For B2PN (P3m1), the question is which strain along [0001] under uniaxial stress yields a volume per atom of 8.828 Å³, within 0.010 Å³. The answer is sought through PBEsol calculations performed with VASP. The admissible settings are limited to 0, +1, +2 and +3 %.

A first calculation is made at 0 %, with the result 8.692 Å³. At this stage the result is too low. It is known that stretching a crystal usually gives it more volume. The search therefore moves to +2 %, where the value is 8.824 Å³. The target is thereby reached within the tolerance, which ends the search after a total of two runs.